Here the biaxial strain in the (010) plane is varied until the volume per atom of Si2GeSn3N8 (Pm) lies within 0.04 Å³ of 13.69 Å³. Every run uses PBE and the program VASP. The calculations can be carried out only at the following settings: -1.6, -0.8, 0, +0.8 and +1.6 %.

A first calculation at 0 % yields 14.04 Å³. As the current value is too high and stretching a crystal usually gives it more volume, the search moves to -0.8 %. This gives 13.87 Å³.

A straight line through the last two runs reaches the target at about -1.65 %. The nearest available setting is -1.6 %, which gives 13.70 Å³. The value is now close enough to 13.69 Å³, and no further runs are needed.